We look for the biaxial strain in the (11-20) plane at which Ti5Al2C3 (R-3m) has a strain normal to the plane of 1.39 %, within 0.10 %, using SevenNet-l3i5 calculations in SevenNet. Calculations are available only at the following settings: -2, -1, +1 and +2 %.

Starting at +1 %, the run gives −0.65 %. So far the result is too low. It is known that a crystal that is stretched in a plane usually gets thinner across it. The search therefore continues with −1 % and obtains 0.70 %. The linear estimate from the last two runs is about −2.0 %. We take −2 %, the nearest setting available, and obtain 1.45 %. With this value inside the tolerance, no further runs are needed.